### Target strain normal to the plane for RhRu11 (Amm2) and the biaxial strain in the (010) plane that yields it

The strain normal to the plane of RhRu11 (Amm2) depends on the biaxial strain in the (010) plane. Which biaxial strain in the (010) plane gives 1.82 %, within 0.20 %? r2SCAN+D3(BJ) calculations in the unnamed code are used to find out. Runs are available only at -2.4, -1.2, +1.2 and +2.4 %.

At -1.2 %, the first run gives 0.81 %. The value so far is too low. Since a crystal that is stretched in a plane usually gets thinner across it, the next setting is -2.4 %. It gives 1.75 %. This is within the tolerance. The search ends.